Screening crystals with the zinc-blende structure for a chosen value of effective electron mass

Which of these 8 crystals with the zinc-blende structure has an effective electron mass of 0.296 mₑ, within 0.010 mₑ? I answered this with PBE calculations in CP2K 2026.2, one candidate after another.

For reference, here is the minimum direct gap of every candidate from earlier calculations.

\begin{tabular}{lr}
\hline
candidate & minimum direct gap (eV) \\
\hline
GaN & 1.4 \\
ScN & 2.4 \\
CuBr & 0.4 \\
CdSe & 0.5 \\
CdS & 1.0 \\
BAs & 3.3 \\
BN & 8.7 \\
BP & 3.4 \\
\hline
\end{tabular}

The choice is guided by earlier results for crystals with the zinc-blende structure, where a larger minimum direct gap has mostly come with a larger effective electron mass.

My first calculation is for BN. The result is 0.384 mₑ. That is too high, so I take a crystal with a smaller minimum direct gap: BAs, with 3.3 eV. It gives 0.290 mₑ. The result is close enough to 0.296 mₑ, which makes this the crystal I was after.